Which thickness of a film with (100) faces gives GaInAs2 (Pmn2_1) a mean nearest-neighbour distance of 2.5199 Å, within 0.0020 Å? We address this with PET-OMat-S calculations in UPET 0.3.1. Calculations are available only at 4.1, 8.3, 12.4 and 16.5 Å.

The initial setting is 12.4 Å. It yields 2.5252 Å. This value is too high. One run does not show the direction, so we try 16.5 Å. It gives 2.5284 Å. The previous step increased the distance to the target. We therefore try 4.1 Å on the other side. The result is 2.4866 Å. The target lies between the results at 4.1 Å and 12.4 Å, so the next run is at 8.3 Å, between the two. It gives 2.5190 Å. This is within the tolerance, so no further run is needed.